**Finding the pressure that gives W2TeO9 (Cmmm) a chosen density**

Here the task is to find the pressure that brings the density of W2TeO9 (Cmmm) to 5.99 g/cm³, with a tolerance of 0.02 g/cm³. The runs are done with PBE in VASP 6.6.1. My calculations are limited to the following settings: 0, 2.5, 5 and 10 GPa.

At 0 GPa I obtain 5.82 g/cm³. Since the value is too low and pressure raises the density, I shift to 2.5 GPa. The result there is 5.91 g/cm³. Drawing a straight line through the last two results, I expect the target near 4.7 GPa. I take the closest available setting, 5 GPa, and get 5.99 g/cm³. That meets the target: at 5 GPa the value is 5.99 g/cm³, and it took three runs.

All the runs I went through are set out below in the order in which they were done.

\begin{tabular}{lr}
\hline
pressure (GPa) & density (g/cm³) \\
\hline
0 & 5.82 \\
2.5 & 5.91 \\
5 & 5.99 \\
\hline
\end{tabular}